Calculations with PBEsol in VASP 6.6.1 serve to determine the pressure at which GeO2 (rutile) reaches a density of 6.22 g/cm³, within 0.01 g/cm³. Calculations can be carried out only at the following settings: 0, 1.5, 3 and 6 GPa.

The search starts at 0 GPa, which gives 6.14 g/cm³.
So far the result is too low, and pressure raises the density. This points to 3 GPa as the next setting, which yields 6.22 g/cm³.
The search is complete, since this value is within the tolerance.